Tuning the density of GaIn4As5 (R3m) by pressure

Calculations with PBEsol in VASP are used to find a suitable pressure for GaIn4As5 (R3m). The target is a density of 5.72 g/cm³. The tolerance is 0.02 g/cm³. Runs are possible only at the following settings: 0, 1, 2 and 4 GPa.

The first run is at 0 GPa. It gives 5.53 g/cm³.

The value so far is too low. Since pressure raises the density, the next setting is taken from the side this points to. That setting is 1 GPa. It gives 5.62 g/cm³.

A straight line through the last two runs reaches the target at about 2.1 GPa. The nearest available setting is 2 GPa. The run at 2 GPa gives 5.71 g/cm³.

This value lies within the tolerance. The search is complete after three runs.